**Determination of the biaxial strain in the (100) plane that yields a target volume per atom in Zn2CdS3 (Imm2)**

The aim is to identify the biaxial strain in the (100) plane for which Zn2CdS3 (Imm2) exhibits a volume per atom of 21.597 Å³ within 0.020 Å³. The calculations employ Stillinger-Weber as implemented in LAMMPS. Runs could be performed exclusively at -0.5, 0, +0.5 and +1 %, and no intermediate settings were considered.

We begin at 0 %, which gives 21.337 Å³. The current value is too low. As stretching a crystal usually gives it more volume, the appropriate next setting is +0.5 %, for which the calculation returned 21.475 Å³. A linear estimate based on the last two runs places the target near +0.94 %. The closest available setting is +1 %, which yields 21.611 Å³. The value thus meets the target of 21.597 Å³ within the stated tolerance, and the search ends here after three runs.